## Exercise: finding a target density of states near the Fermi level among crystals of space group C2/m that contain antimony

The task is to find, among 8 crystals of space group C2/m that contain antimony, one with a density of states near the Fermi level of 0.280 states/eV per atom within 0.010 states/eV per atom. Candidates are calculated one after another using rev-vdW-DF2 in Quantum ESPRESSO. For every candidate, the mean atomic mass is already known and is given in the following table.

| candidate | mean atomic mass (u) |
|---|---|
| PtSbSe3 | 110.75 |
| B2SbN | 39.35 |
| CoAuSb4 | 123.82 |
| PdSb2S6 | 60.26 |
| Sb2AsTe2 | 114.73 |
| Sb2AsS2 | 76.51 |
| BSbN2 | 40.15 |
| AlBSb2 | 70.33 |

To guide the choice, we rely on earlier results for crystals of space group C2/m that contain antimony: where the mean atomic mass is higher, the density of states near the Fermi level is mostly higher as well. The search begins with B2SbN, for which the result is 0.101 states/eV per atom. This is too low, so the next candidate should have a higher mean atomic mass: AlBSb2, with 70.33 u. It gives 0.274 states/eV per atom. As this falls within the tolerance, the search ends with this crystal, after two runs in total.